**Determination of the biaxial strain in the (0001) plane that gives Ga5As2P3 (R3m) a prescribed mean nearest-neighbour distance**

The mean nearest-neighbour distance of Ga5As2P3 (R3m) depends on the biaxial strain in the (0001) plane. The setting at which it reaches 2.412 Å, within 0.001 Å, is located here by calculations with PBE in the unnamed plane-wave code. Only the settings -1.2, 0, +1.2 and +2.4 % are accessible to calculation.

At 0 %, the starting point, the result is 2.403 Å. The value obtained so far is too low. Since stretching a crystal usually moves its atoms apart, the next run is made at +2.4 %, which gives 2.421 Å. A straight line through the last two runs reaches the target at about +1.2 %. The nearest available setting is +1.2 %, which gives 2.412 Å. This result agrees with the target of 2.412 Å within the tolerance, and the search ends after three runs.